# A search among crystals with the cubic perovskite structure that contain oxygen for a chosen lattice parameter a

The task is to find, among 8 crystals with the cubic perovskite structure that contain oxygen, one with a lattice parameter a of 3.7912 Å, within 0.0100 Å. Candidates are calculated one after another with PBEsol in GPAW 26.7.0. For all candidates, the mean atomic mass is known in advance:

| candidate | mean atomic mass (u) |
|---|---|
| ScInO3 | 41.6 |
| BaSnO3 | 60.8 |
| SrGeO3 | 41.6 |
| BaPbO3 | 78.5 |
| BaSiO3 | 42.7 |
| HfSnO3 | 69.0 |
| BaGeO3 | 51.6 |
| SrCoO3 | 38.9 |

Earlier results for crystals with the cubic perovskite structure that contain oxygen show that those with a higher mean atomic mass mostly have a larger lattice parameter a, and we use this to guide the choice.

First, BaGeO3 is calculated, with a result of 3.9207 Å. The result lies above the target, so we pick ScInO3, whose mean atomic mass of 41.6 u is lower. Its result is 4.0046 Å. The result for ScInO3 moved away from the target, against the rule of thumb, so the mean atomic mass is not the only factor. We continue the search. Since the result is above the target, the next candidate should have a lower mean atomic mass. We choose SrCoO3 (38.9 u), which gives 3.7828 Å. This crystal therefore meets the target of 3.7912 Å, and the search is complete.